Finding a crystal with the right band gap among crystals that contain hydrogen

Which of 14 crystals that contain hydrogen has a band gap of 1.4 eV, within 0.2 eV? We calculate the band gap with LDA in Quantum ESPRESSO, one candidate at a time. Before these calculations, the crystal structures had been relaxed with a different method, PBE. The table below gives the mean atomic mass of each candidate, which we know beforehand.

<table>
<tr><th>candidate</th><th>structure</th><th>mean atomic mass (u)</th></tr>
<tr><td>Ba2Hf2H3N3</td><td>P-4m2</td><td>68</td></tr>
<tr><td>Na3LiH4</td><td>Pm-3m</td><td>10</td></tr>
<tr><td>ScTaH2</td><td>Pmmm</td><td>57</td></tr>
<tr><td>Na3VH6O7</td><td>R3</td><td>14</td></tr>
<tr><td>Na2SbH2Cl</td><td>Pm</td><td>34</td></tr>
<tr><td>AlTlH4</td><td>I4/mcm</td><td>39</td></tr>
<tr><td>MnH4Cl2O2</td><td>C2/m</td><td>18</td></tr>
<tr><td>NaLiH2</td><td>P4/mmm</td><td>8</td></tr>
<tr><td>CaHCl</td><td>P6_3/mmc</td><td>26</td></tr>
<tr><td>VCrH</td><td>Cm</td><td>35</td></tr>
<tr><td>Na3TaH6O7</td><td>R3</td><td>22</td></tr>
<tr><td>LaH3</td><td>Fm-3m</td><td>35</td></tr>
<tr><td>CaHI</td><td>P6_3/mmc</td><td>56</td></tr>
<tr><td>SrH2</td><td>fluorite</td><td>30</td></tr>
</table>

When we look at earlier results for crystals that contain hydrogen, a higher mean atomic mass tends to go with a smaller band gap. That gives us a sensible way to choose.

Our first calculation is for CaHCl, with a result of 3.4 eV. Too high. The next candidate should have a higher mean atomic mass, so we take CaHI, at 56 u, and get 2.5 eV. The result is above the target. Following the rule of thumb, we move to a higher mean atomic mass and choose Ba2Hf2H3N3 (68 u), which gives 1.3 eV. We are now close enough to the target of 1.4 eV, and this crystal is the one we wanted.